Exercise: at which biaxial strain in the (001) plane does the density of Zn4Te3S (P-43m) reach 5.570 g/cm³, within 0.006 g/cm³? We answer this with calculations using PBEsol in VASP 6.6.1. Calculations are available only at -2.4, -1.6, -0.8 and 0 %.

We start at 0 %. The result is 5.487 g/cm³.

We have a value that is too low. It is known that stretching a crystal usually lowers its density. This points to -0.8 % as the next setting. That run gives 5.526 g/cm³.

By a linear estimate, the target is reached at about -1.70 %. We take -1.6 %, the nearest setting. The run gives 5.567 g/cm³.

That is within the tolerance, and no further run is needed.